For AlIn (R-3m), the pressure is sought at which the volume per atom equals 20.0 Å³, with a tolerance of 0.1 Å³. The values are obtained from calculations with PBEsol in GPAW 26.7.0. For this purpose, computations are limited to the values 0, 2, 4 and 8 GPa.

The starting point is 0 GPa, which gives 21.0 Å³. The result so far is too high. The relation that pressure lowers the volume per atom determines the side on which the search continues, and the calculation at 2 GPa yields 20.4 Å³. A straight line fitted to the last two values meets the target at approximately 3.3 GPa. The run at 4 GPa, the setting closest to this estimate, returns 19.8 Å³. The settings 2 GPa and 4 GPa are adjacent among those available, and the target of 20.0 Å³ lies between their results, yet neither result falls within the tolerance. The closer of the two is 4 GPa, with 19.8 Å³. Linear interpolation between the two results places the target at about 3.3 GPa.

The table that follows lists each run in the order in which it was made.

```
pressure (GPa)  volume per atom (Å³)
0                               21.0
2                               20.4
4                               19.8
```